I want the change in volume per atom of NiSi (Pnma) to come to -4.1 %, within 0.1 %, and I search for the pressure that achieves this with r2SCAN calculations in VASP 6.6.1. Runs are available at 2, 4, 6 and 8 GPa and at no other setting.

The first calculation is at 2 GPa. It gives -1.1 %. Because the first setting was already the last one available in its direction, a value that is too high leaves me with one side to search. I pick 6 GPa and obtain -3.1 %. The linear estimate from the last two runs is about 8.0 GPa. I use 8 GPa, the nearest available setting, which gives -4.1 %. This is within the tolerance of the target, so I stop here after three runs.